Goal: find among 8 single layers that contain sulfur a crystal whose electron affinity is 3.86 eV, within 0.07 eV. Each candidate was calculated separately with r2SCAN+D3(BJ) in GPAW. Structure relaxation had been done in advance, with PBE+D3(BJ). Earlier calculations had given the band gap for every candidate, as shown in the following table.

| candidate | band gap (eV) |
|---|---|
| In2S3 | 1.40 |
| GeSnS4 | 1.22 |
| InS | 2.29 |
| Sb2S3 | 0.97 |
| SnS2 | 1.90 |
| CaBiS2F | 0.96 |
| GeSnSe2S2 | 0.47 |
| As2S3 | 2.43 |

Earlier results for single layers that contain sulfur showed that those with a larger band gap mostly have a smaller electron affinity. This guided the choice of candidates.

The first candidate was As2S3, and its electron affinity came out as 3.44 eV. The result fell short of the target, so we went to SnS2, whose band gap of 1.90 eV is smaller. It gave 5.18 eV. From a linear estimate through the last two results, the target lay near a band gap of 2.30 eV. Of the candidates left, InS came closest with 2.29 eV. It gave 4.41 eV. The search ended without a match. Based on the results so far and the rule that guided the search, the wanted crystal should have had a band gap between 2.29 eV and 2.43 eV, but none of the untried candidates fell in that range. The closest result was that of As2S3, at 3.44 eV.